**A search among crystals that contain silicon for a given density**

To find a crystal among 10 crystals that contain silicon whose density equals 6.271 g/cm³ within 0.100 g/cm³, we calculated the density candidate by candidate using PBE in VASP.

The table below gives the known mean atomic mass for every candidate.

| candidate | structure | mean atomic mass (u) |
|---|---|---|
| Si3C2 | R-3c | 22 |
| TiSi | P-1 | 38 |
| Si3N2 | Cmc2_1 | 22 |
| Nb2SiB2 | P6/mmm | 47 |
| MoSi5 | F-43m | 39 |
| SiSn2 | P-6m2 | 89 |
| TiWSi3 | cubic perovskite | 63 |
| SiSe4 | Im-3m | 69 |
| Mg5SiN2 | I4/mmm | 22 |
| Si2C | Pnnm | 23 |

Since earlier results for crystals that contain silicon show that a higher density is mostly found where the mean atomic mass is higher, the search was directed accordingly.

The first candidate, Si3C2, gives a density of 3.228 g/cm³.

This is below the target, so we turned to a crystal with a higher mean atomic mass, namely SiSe4 (69 u), which gives 4.954 g/cm³.

The value falls short of the target, and we therefore selected SiSn2, whose mean atomic mass of 89 u is higher. Its calculation gives 6.211 g/cm³.

This crystal is therefore the one sought, and the search ended after three runs.